Our goal is a crystal with a maximum zone-centre phonon frequency without LO shift of 602.2 cm⁻¹, within 30.0 cm⁻¹, among 12 crystals that contain tin. With PET-OMat-S in UPET, we calculate one candidate at a time until we find one.

From earlier calculations we know the mean nearest-neighbour distance of each candidate, and these values are collected in the table that follows.

```
candidate           mean nearest-neighbour distance (Å)
MgCdSn2P4 (I-4)                                  2.5525
Sn2Pb3Te4Se (R3m)                                3.1902
Si2Ge3Sn2C (Amm2)                                2.2725
ZnSnP2 (P-4m2)                                   2.4346
Si3SnC4 (P-43m)                                  1.9511
Sc2SnPbO6 (P4/mmm)                               2.2013
Ag2WSnO6 (R-3)                                   2.0566
In2Ag3Sn2 (C2/m)                                 2.9691
Zr3TiAl3Sn (Pm)                                  2.9245
NiCu2Sn (Pmmn)                                   2.6074
Mn4Sn2CN (P-3m1)                                 2.1982
Cu2AgSn (Heusler)                                2.7563
```

Since earlier results for crystals that contain tin show that those with a larger mean nearest-neighbour distance mostly have a lower maximum zone-centre phonon frequency without LO shift, we let the mean nearest-neighbour distance guide our choice.

Our first choice is Cu2AgSn. Its maximum zone-centre phonon frequency without LO shift is 155.9 cm⁻¹. Too low. A crystal with a smaller mean nearest-neighbour distance should bring us closer, so we try Ag2WSnO6 with 2.0566 Å, which gives 817.0 cm⁻¹. From the last two results, a linear estimate gives a mean nearest-neighbour distance of roughly 2.2839 Å. Among the candidates left, Si2Ge3Sn2C is nearest with 2.2725 Å. The result is 601.1 cm⁻¹. That makes this crystal the one sought, and no further candidates need to be checked.